This section asks what pressure brings the melting point of Ag (fcc) to 1505 K. A tolerance of 30 K applies, and the calculations use PBEsol in VASP. A machine-learned potential gave a first melting point, which was then corrected to PBEsol. No settings other than 0, 3, 6, 9 and 12 GPa can be run.

The first setting tried is 0 GPa. It gives 1179 K.

The opening run, at an outermost setting, returned a value below the target. All remaining candidates lie on one side of it. The search continues with 3 GPa, which gives 1365 K.

Drawing a straight line through the two latest points places the target near 5.3 GPa. The run is made at 6 GPa, the nearest available setting, and gives 1525 K.

With this value the target is reached within the tolerance. The search is complete.